# Finding the share of Ge replaced by C that gives SiGe (zinc blende) a chosen mean nearest-neighbour distance

The task is to find the share of Ge replaced by C at which the mean nearest-neighbour distance of SiGe (zinc blende) reaches 2.1507 Å, within 0.0300 Å. Calculations with PBE in VASP 6.6.1 answer it. Settings are fixed in advance. They are 0, 25, 50, 75 and 100 %, and runs are possible at these only.

First run: at 0 %, the value is 2.4237 Å. The first run used the setting at one end of the range. Its value was too high. Only settings on one side remain. The next run uses 50 %. It gives 2.0785 Å. The runs at 0 % and 50 % lie on either side of the target. The setting 25 % lies between them. There the value is 2.1641 Å. This lies within the tolerance. The search took three runs.